**Crystals of space group P-4m2 and their shear moduli: finding the one we needed**

The question was which of 13 crystals of space group P-4m2 had a shear modulus of 66 GPa, within 2 GPa. We calculated the shear modulus one candidate at a time, with SevenNet-l3i5+D3(BJ) in SevenNet. Earlier calculations had already given us the volume per atom of all the candidates. They are listed here.

| candidate | volume per atom (Å³) |
|---|---|
| SiGeS4 | 21.55 |
| In2AsP | 27.05 |
| Zr2NiPtGe2 | 18.09 |
| Hf2NiPtGe2 | 17.76 |
| K3NaSe2 | 33.88 |
| Al2AsP | 21.37 |
| InBN2 | 10.11 |
| Ga2AsP | 21.38 |
| SiSnS4 | 23.09 |
| GaInN2 | 13.54 |
| TiSiS4 | 21.91 |
| KNa3Se2 | 28.12 |
| Ti2NiPtGe2 | 15.90 |

We relied on a trend from earlier results for crystals of space group P-4m2: a larger volume per atom mostly came with a lower shear modulus.

Our first calculation was for In2AsP and gave a shear modulus of 28 GPa.

It was too low, so we went for a crystal with a smaller volume per atom. That was Hf2NiPtGe2, at 17.76 Å³, and it came out at 47 GPa.

The value was too low. Next came GaInN2, a crystal with a smaller volume per atom (13.54 Å³), and it gave 66 GPa.

That matched 66 GPa, which made this the crystal we had been after.